### Search over biaxial strain in the (001) plane for a target density of NbAlO4 (C2/m)

For NbAlO4 (C2/m), the question was at which biaxial strain in the (001) plane its density would equal 4.39 g/cm³, within 0.01 g/cm³. It was answered with PBE calculations run in the unnamed plane-wave code. The calculations could be set up only at the following settings: -4.5, -3, -1.5 and 0 %.

At -4.5 %, the first result was 4.46 g/cm³. The last value was too high. The next setting, -3 %, was taken from the side indicated by the fact that stretching a crystal usually lowers its density, and the run gave 4.39 g/cm³. This met the target within the tolerance. In all, two runs were made.